**Search among crystals of space group P-6m2 that contain oxygen for a target density of states near the Fermi level**

Starting from 8 crystals of space group P-6m2 that contain oxygen, candidates were calculated one by one with PBEsol in Quantum ESPRESSO to find one with a density of states near the Fermi level of 0.25 states/eV per atom, within 0.03 states/eV per atom. For each candidate, the mean nearest-neighbour distance from earlier calculations is given here.

| candidate | mean nearest-neighbour distance (Å) |
|---|---|
| Na2NbCuO4 | 2.0138 |
| Ru2CO | 2.0933 |
| Ru2SiO | 2.2965 |
| Zr2PbO3 | 2.3272 |
| Ru2GeO | 2.3470 |
| Sc2CO | 2.1731 |
| In2CuSnO6 | 2.0091 |
| MgIn2SnO6 | 2.0300 |

Among crystals of space group P-6m2 that contain oxygen, a larger mean nearest-neighbour distance mostly went with a higher density of states near the Fermi level in earlier results, and the search made use of this. The search started from Ru2CO, which gave 0.89 states/eV per atom. The value exceeded the target, so the search moved to a smaller mean nearest-neighbour distance, taking In2CuSnO6 (2.0091 Å). It gave 0.24 states/eV per atom. The search ended here, since this crystal was the one being looked for.